For MgZnO2 (P3m1), we look for the pressure at which the density comes to 4.36 g/cm³, allowing 0.03 g/cm³ either way. We use PW91 in SIESTA for each calculation. The available settings are 0, 4, 8 and 16 GPa, and runs can only be done at these values.

We start at 16 GPa and get 4.79 g/cm³.

Our result is too high, so we need to move the setting. We know that pressure raises the density. That points us to 8 GPa, which gives 4.36 g/cm³.

That is close enough to the target of 4.36 g/cm³, so the search stops here after two runs.